We look for a crystal with a minimum optical phonon frequency of 85 cm⁻¹, within 3 cm⁻¹. There are 11 crystals of space group Imm2 to choose from. Each candidate is calculated on its own, with SevenNet-l3i5 in SevenNet.

Earlier calculations provide one more number per candidate, the bulk modulus. See the table.

```
candidate  bulk modulus (GPa)
CdHg4S5                    50
MoSnTe2S2                  16
SrCaZr2O6                 150
Ge9Pb                      54
CoNiIrSi6                 154
Si2Ge3Sn                   68
CdHg4Te5                   34
Hg3TeSe2                   40
Zn5TeSe3S                  57
ZrHfCrN3                  219
CdHg4Se5                   44
```

We use a trend from earlier results. In crystals of space group Imm2, a higher bulk modulus usually comes with a higher minimum optical phonon frequency. We start with SrCaZr2O6. Its minimum optical phonon frequency comes out as 23 cm⁻¹. The value is below the target. So the next crystal should have a higher bulk modulus. ZrHfCrN3 has 219 GPa, and it gives 102 cm⁻¹. The result is too high. Next comes a crystal with a lower bulk modulus. We take CoNiIrSi6 (154 GPa) and get 84 cm⁻¹. The search ends here, after three runs. This is the crystal we looked for.